Searching crystals of the CsCl type for a wanted lattice parameter a

Which of 13 crystals of the CsCl type has a lattice parameter a of 3.35 Å, within 0.05 Å? To find out, we run LDA calculations in the unnamed plane-wave code, one candidate per run.

Already known for each candidate is its mean atomic mass, shown below.

```
candidate  mean atomic mass (u)
RbBr                      82.69
CsBr                     106.41
TlI                      165.64
HfPd                     142.46
TiPd                      77.14
TiNi                      53.28
GaNi                      64.21
TiPt                     121.47
HfRu                     139.78
TlBr                     142.14
KF                        29.05
AlNi                      42.84
YRh                       95.91
```

Going by earlier results for crystals of the CsCl type, those whose mean atomic mass is higher mostly have a lattice parameter a that is larger. That steers the next pick.

First up is TiPd, at 3.10 Å.

Below the target. Next is YRh, whose mean atomic mass is higher at 95.91 u, giving 3.35 Å.

This is the crystal that meets 3.35 Å, and we stop.